The search concerned GeSe (single layer): at which biaxial strain in its plane would its ionisation energy be 4.94 eV, within 0.04 eV? It was carried out with HSE06 in VASP 6.6.1. All structures used here had first been relaxed with PBEsol. No settings other than -1.5, 0, +1.5 and +3 % could be used for the runs.

A first run was made at 0 %. It gave 4.43 eV. The value was too low. Since one run alone did not indicate the direction, a second one followed at −1.5 %, giving 4.14 eV. The last two runs, joined by a straight line, pointed to about +2.6 %. The next run was therefore made at +3 %, the nearest setting available, and gave 4.97 eV. It fell within the tolerance, so the search stopped at this point.